Using RPBE in SIESTA, we look for the biaxial strain in the (10-10) plane at which NaSnP (P6_3mc) reaches a volume per atom of 27.976 Å³, allowing a deviation of 0.070 Å³. We cannot choose the setting freely, because runs are possible only at 0, +1, +2 and +3 %.

The first run, at 0 %, gives 27.573 Å³. As stretching a crystal usually gives it more volume, and the present value is too low, the search moves towards +2 %. With this setting we obtain 28.485 Å³.

From a straight line through the two latest points, the target should lie near +0.9 %. The closest setting available, +1 %, yields 28.021 Å³. With this value inside the tolerance, the search is complete after three runs.